Which of 9 crystals of three elements has a maximum zone-centre phonon frequency without LO shift of 351.3 cm⁻¹, within 30.0 cm⁻¹? The maximum zone-centre phonon frequency without LO shift is calculated for one candidate at a time, with PBEsol in the unnamed plane-wave code.

Earlier calculations provide the mean nearest-neighbour distance. The table shows it for each candidate.

| candidate | structure | mean nearest-neighbour distance (Å) |
|---|---|---|
| Ca3SiSe | Imma | 2.8239 |
| Al2In3P5 | I-4m2 | 2.4584 |
| Zr3Ni3Sb4 | I-43d | 2.5903 |
| LaTaO4 | Cmc2_1 | 2.0178 |
| YAlO3 | cubic perovskite | 1.9900 |
| NbBO4 | I4_1/amd | 1.5641 |
| Sc2PC2 | I4/mmm | 1.9286 |
| ZrTiN2 | P-6m2 | 2.1748 |
| Nb2AsP | P-6m2 | 2.5455 |

For crystals of three elements, those with a larger mean nearest-neighbour distance mostly have a lower maximum zone-centre phonon frequency without LO shift. This guides the choice.

We begin with Zr3Ni3Sb4 and get 280.1 cm⁻¹. Below the target. The next candidate, Al2In3P5, has a smaller mean nearest-neighbour distance of 2.4584 Å. It gives 422.0 cm⁻¹. The last two results give a straight line. The target lies at a mean nearest-neighbour distance of about 2.5241 Å. Of the candidates left, Nb2AsP is closest (2.5455 Å). It gives 368.2 cm⁻¹. So this is the crystal we wanted. It meets 351.3 cm⁻¹.